Which biaxial strain in the (001) plane gives IrW (Pmma) a mean nearest-neighbour distance of 2.72 Å, within 0.01 Å? We answer this with r2SCAN calculations in the unnamed code. Runs are available at -0.75, 0, +0.75 and +1.5 % and at no other setting, so the answer must be one of these.

We begin at −0.75 %, which gives 2.70 Å.

The value so far is too low. Since stretching a crystal usually moves its atoms apart, we move to +0.75 %, which gives 2.74 Å.

A linear estimate from the last two runs points to about 0.00 %. We run at 0 %, the closest setting we have, and get 2.72 Å.

This result meets the target within the tolerance, and the search ends.